Finding the strain along [001] under uniaxial stress that gives Ba3SnO (Pm-3m) a chosen uniaxial stress

At which strain along [001] under uniaxial stress does the uniaxial stress of Ba3SnO (Pm-3m) come to 1.89 GPa, within 0.20 GPa? We determine this with WC in SIESTA. Calculations are possible at -3, -1.5, +1.5 and +3 % and at no intermediate or further settings.

At +1.5 %, the first run yields 0.99 GPa. The current result is too low. It is known that more stretching needs more tensile stress. The search accordingly steps to +3 %, where the value becomes 1.89 GPa. The result of 1.89 GPa at +3 % satisfies the target, and we end the search after two runs.